# Finding the right biaxial strain in the (0001) plane for a chosen minimum direct gap in Si3Ge (P3m1)

At which biaxial strain in the (0001) plane does the minimum direct gap of Si3Ge (P3m1) reach 0.591 eV, give or take 0.040 eV? Calculations with PBEsol in GPAW can answer that. Only -2.4, -1.2, 0, +1.2 and +2.4 % are available as settings for the runs.

At -2.4 %, the first calculation comes out at 0.937 eV.

The opening run sat at one end of the range of settings, and its value was too high. With only one direction left to explore, we move to 0 %, which produces 0.610 eV.

With this result inside the tolerance, the search is complete after two runs.